We search 12 crystals that contain zinc for a formation energy of -0.94 eV/atom, within 0.07 eV/atom, calculating one candidate at a time with MACE-MPA-0+D3(BJ) in MACE.

The following table gives each candidate with its mean nearest-neighbour distance, taken from earlier calculations.

```
candidate,mean nearest-neighbour distance (Å)
ZnSn7O8 (I4mm),2.20
Zn3In3AsP2Te3 (Cm),2.49
MgZn3CdSe5 (R3m),2.49
Zn2Al3GaO8 (Cm),1.91
CaZn3O4 (Pmm2),2.02
Zn3CdO4 (Cm),2.01
Mg3Zn2CdSe6 (P3m1),2.52
Sr4MgZnB4O12 (C2/m),1.67
ZnAg2SiO4 (Pc),1.86
MgZnCd2S4 (Cm),2.41
MgZn3O4 (Cm),1.98
MgZn4CdO6 (Cm),1.99
```

For crystals that contain zinc, earlier results indicate that the formation energy is mostly higher where the mean nearest-neighbour distance is larger. The choice of candidates follows this. We start with Sr4MgZnB4O12, which gives -2.90 eV/atom. Being below the target, this calls for a larger mean nearest-neighbour distance. Zn3In3AsP2Te3, at 2.49 Å, gives -0.28 eV/atom. A linear estimate from the last two results places the target near a mean nearest-neighbour distance of 2.28 Å. The closest remaining candidate is ZnSn7O8, at 2.20 Å, with -1.46 eV/atom. Joining the last two results by a straight line gives about 2.33 Å as the mean nearest-neighbour distance for the target. MgZnCd2S4, with 2.41 Å, is nearest among those left and gives -0.92 eV/atom. This crystal satisfies the tolerance and is the one looked for, and the search concludes after four runs.